The question here is at which biaxial strain in the (001) plane the density of ZrHf2TiN4 (Cm) reaches 10.346 g/cm³, within 0.040 g/cm³. We answer it with PET-MAD-S 1.6 calculations in UPET. The calculations are restricted to the following settings: -3, -1.5, 0, +1.5 and +3 %.

A first calculation at 0 % gives a value of 10.151 g/cm³. Because stretching a crystal usually lowers its density, a result that is too low tells us which side of the range to try next. We therefore choose -1.5 % and obtain 10.352 g/cm³. The search is therefore complete after two runs.